In this exercise, the biaxial strain in the (0001) plane is varied until the density of GeTe (R3m) equals 6.081 g/cm³ within 0.010 g/cm³. The values are calculated with r2SCAN using GPAW. Only the settings -2.4, -1.2, 0, +1.2 and +2.4 % may be used for runs. Intermediate values are not accessible.

Starting at 0 %, we obtain 6.016 g/cm³. As the value found so far is too low and stretching a crystal usually lowers its density, the search continues with -1.2 %. The result at this setting is 6.078 g/cm³. The result is within the tolerance, so the target of 6.081 g/cm³ is met and no further runs are needed.